We want to find the biaxial strain in the (001) plane at which InP (zinc blende) has a volume per atom of 25.96 Å³, within 0.05 Å³. The runs are done with PBE in VASP. Keep in mind that calculations are available only at -2, -1, 0, +1 and +2 %, so the answer has to be one of these settings.

The first run, at -1 %, gives 26.19 Å³.

So far the result is too high. Recall that stretching a crystal usually gives it more volume. Following that, we try -2 % next and obtain 25.93 Å³.

At -2 % we obtain 25.93 Å³, which is close enough to 25.96 Å³. The search took two runs.